Selecting from crystals of space group I4_1md that contain oxygen by band gap

Target: a band gap of 2.265 eV, within 0.100 eV. Candidates: 10 crystals of space group I4_1md that contain oxygen. Method: LDA in SIESTA 5.4.2, one candidate per run. The formation energy of the candidates, from earlier calculations, is listed below.

\begin{tabular}{lr}
\hline
candidate & formation energy (eV/atom) \\
\hline
HfTiO4 & -3.7354 \\
HfSiO4 & -3.3785 \\
SiGeO4 & -2.5989 \\
SnSiO4 & -2.4748 \\
TiSiO4 & -3.3484 \\
GaIrO4 & -1.5951 \\
HfVO4 & -3.3370 \\
VSiO4 & -3.0175 \\
IrRuO4 & -1.4646 \\
AlIrO4 & -2.1491 \\
\hline
\end{tabular}

In earlier results for crystals of space group I4_1md that contain oxygen, a smaller band gap mostly comes with a higher formation energy. Candidates are chosen with this in mind.

We start with HfSiO4. It gives 3.127 eV. This is too high, so a crystal with a higher formation energy is next: SiGeO4, with -2.5989 eV/atom. It gives 2.906 eV. Since the value is too high, we try AlIrO4. Its formation energy of -2.1491 eV/atom is higher. The result is 0.000 eV. A straight line gives about -2.4997 eV/atom for the formation energy. Among the remaining crystals, SnSiO4 (-2.4748 eV/atom) is nearest. The result is 2.226 eV. The result is close enough to 2.265 eV, so this is the crystal looked for.